For Mg3FeS8 (R-3), the aim is a band gap of 0.950 eV within 0.007 eV, reached by varying the biaxial strain in the (11-20) plane. The runs use r2SCAN in VASP 6.6.1. Before these calculations, the structures had been relaxed using PBEsol. Calculations are available only at the settings -4.5, -3, -1.5 and 0 %.

The search begins at -1.5 %, where the result is 0.913 eV.

The result lies below the target. Since one run alone does not indicate the direction, a second run follows at -3 %, giving 0.866 eV.

The last two runs, joined by a straight line, point to roughly -0.3 %. At 0 %, the closest setting that can be used, the result is 0.946 eV.

This value lies within the tolerance of the target, so the search stops here.